For Mg2Si (antifluorite), we look for the strain along [111] under uniaxial stress at which the volume per atom equals 21.090 Å³ within a tolerance of 0.020 Å³. The answer is found by running PBEsol calculations in VASP 6.6.1 at several settings. Calculations in this data set can be run only at 0, +1, +2 and +3 %, and no intermediate settings are available.

A first calculation at +3 % returns 21.498 Å³.

The value so far was too high, and since stretching a crystal usually gives it more volume, the search moved to +1 %, which gave 21.219 Å³.

Drawing a straight line through the two most recent results puts the target at about +0.1 %. The closest setting that can be used is 0 %, which gives 21.082 Å³.

This meets the target of 21.090 Å³ within the tolerance, and the search stopped after three runs in total.